The aim here is to find the thickness of a film with (10-10) faces at which LiIO3 (P6_3) has a minimum direct gap of 4.329 eV, within 0.050 eV. The minimum direct gap was calculated with PBEsol in Quantum ESPRESSO. The setting can take only the values 4.7, 9.4, 14 and 18.7 Å, and no other values were available for the calculations.

We started at 18.7 Å, which gives 3.292 eV. Because the first run was made at an extreme setting and its value came out too low, the search can move in one direction only. With 9.4 Å, the result is 3.655 eV. The value approached the target without reaching it, so the next run is further along, at 4.7 Å. This yields 4.327 eV. This is within the tolerance of the target, and the search ends here.